In this example we have 16 crystals that contain aluminium and want to find one whose formation energy is -0.7201 eV/atom, within 0.1000 eV/atom. The formation energy is calculated for one candidate at a time, using PBE in Quantum ESPRESSO.

We can draw on earlier calculations here, since they give the mean nearest-neighbour distance of every candidate. The table that follows summarizes them.

```
candidate,structure,mean nearest-neighbour distance (Å)
Al4AsN3,P-43m,2.03
AlAg,P4/mmm,2.84
Al2AsP,Pmmn,2.54
AlGa2B2P5,R3m,2.15
MgAlGaO4,R3m,1.95
AlAgTe2,R-3m,2.89
NbAlC2,R-3m,2.19
Sc2AlFeO6,R-3,1.97
Al2SbAs,R3m,2.54
Al2Cu,P4/mmm,2.51
Al4Co2NiPt,P4/mmm,2.51
LuAl2,cubic Laves,2.89
YScAl2O6,R32,1.95
ZnAl3FeNi3,P4mm,2.48
Al4SbAsP2,Pmm2,2.45
ScAl3N4,Cc,1.92
```

Earlier work on crystals that contain aluminium shows a trend that helps here, since a larger mean nearest-neighbour distance tends to come with a higher formation energy. Following this trend, we can pick the next candidate more sensibly.

1. Our first choice is Al4SbAsP2. Its formation energy turns out to be -0.4382 eV/atom.
2. This is too high, so we next try a crystal with a smaller mean nearest-neighbour distance: NbAlC2, whose mean nearest-neighbour distance is 2.19 Å. It gives -0.0805 eV/atom.
3. The result for NbAlC2 has moved away from the target, against our rule of thumb, which shows that the mean nearest-neighbour distance is not all that matters. We continue the search from here. To bring the value down toward the target, we pick a crystal with a smaller mean nearest-neighbour distance, namely Sc2AlFeO6 with 1.97 Å. It yields -2.7216 eV/atom.
4. From a linear estimate based on the last two results, the target lies at a mean nearest-neighbour distance of about 2.14 Å. Among those left, AlGa2B2P5 is nearest (2.15 Å) and gives -0.2212 eV/atom.
5. Estimate by straight line: mean nearest-neighbour distance ≈ 2.11 Å. Next Al4AsN3 (2.03 Å): -0.7785 eV/atom.

This crystal therefore meets the target of -0.7201 eV/atom within the tolerance, and the search stops after five runs.